Among 10 crystals that contain lithium, we want the one whose bulk modulus lies within 4.00 GPa of 24.03 GPa. We calculate the bulk modulus for one candidate at a time with PBEsol, using the unnamed code. The mean nearest-neighbour distances of the candidates, known from earlier calculations, are as follows:

\begin{tabular}{lrr}
\hline
candidate & structure & mean nearest-neighbour distance (Å) \\
\hline
Li3VS4 & P-43m & 2.255 \\
Li2HgPbTe4 & I-42m & 2.728 \\
Li3Bi & Fm-3m & 2.880 \\
Li2NbBiO6 & R-3 & 1.970 \\
LiNi2Sn & Heusler & 2.562 \\
Li2NbBiO6 & P4/m & 2.067 \\
Li2In4Bi2SeS3 & C2 & 2.543 \\
LiInW2O6 & Fm-3m & 2.119 \\
Li7BiO6 & R3 & 1.929 \\
Li2HgSiSe4 & Aem2 & 2.378 \\
\hline
\end{tabular}

Earlier results for crystals that contain lithium show that those with a larger mean nearest-neighbour distance mostly have a lower bulk modulus. We use this to guide the choice of the next candidate.

First up is Li2In4Bi2SeS3, with a calculated bulk modulus of 34.02 GPa. That is above the target, so the next candidate should have a larger mean nearest-neighbour distance: Li2HgPbTe4, whose mean nearest-neighbour distance is 2.728 Å. It gives 26.36 GPa. That meets the requirement, and this crystal is the one the search was after. The search took two runs.